# The lattice parameter c of La4TiAs4C (P-6m2) versus the pressure, and where it meets the target

Here the goal is a lattice parameter c of 4.1954 Å for La4TiAs4C (P-6m2), within 0.0100 Å, and the setting to vary is pressure. All runs use PBEsol in Quantum ESPRESSO. Keep in mind that calculations could only be done for 0, 2, 4 and 6 GPa.

At 6 GPa, the first calculation comes out at 3.9897 Å. The value so far is too low. Since pressure usually shortens the lattice parameters, the next setting to try is 4 GPa, which gave 4.0484 Å. A straight line through the last two runs reaches the target at about −1.0 GPa. The nearest available setting is 0 GPa, which gives 4.1942 Å. Close enough: the result is within tolerance, and three runs were needed in total.